Target for NiPdSi2 (P2_1/m): a volume per atom of 14.10 Å³, within 0.02 Å³. I vary the biaxial strain in the (001) plane and calculate each setting with PET-OMat-S in UPET. My calculations are restricted to 0, +1.5, +3 and +4.5 %, so the answer has to come from those runs.

Starting point: 0 %, giving 13.64 Å³. The last result is too low, and stretching a crystal usually gives it more volume. I therefore chose +1.5 % as the next setting. Result: 13.80 Å³. Taking the last two points as a straight line puts the target at roughly +4.3 %, so I go to +4.5 %, the nearest setting. It gives 14.11 Å³. The result matches the target of 14.10 Å³ closely enough, so I end the search.